**Finding the biaxial strain in the (001) plane at which CsCaI2Br (Pmmm) reaches a set minimum direct gap**

Sought is the biaxial strain in the (001) plane that brings the minimum direct gap of CsCaI2Br (Pmmm) to 4.36 eV, to within 0.01 eV, as calculated with r2SCAN in Quantum ESPRESSO. All structures come from an earlier relaxation with PBEsol, a different method. Results can be obtained for -2, -1, 0, +1 and +2 %, and for no other settings.

To begin, 0 % is tried, giving 4.33 eV. Since the value is too low and a single run gives no direction, a second run follows at +2 %, with 4.21 eV. The last step went the wrong way, so the next run is at -1 %, on the other side. It gives 4.36 eV. Since this lies within the tolerance of the target value, no further runs are needed.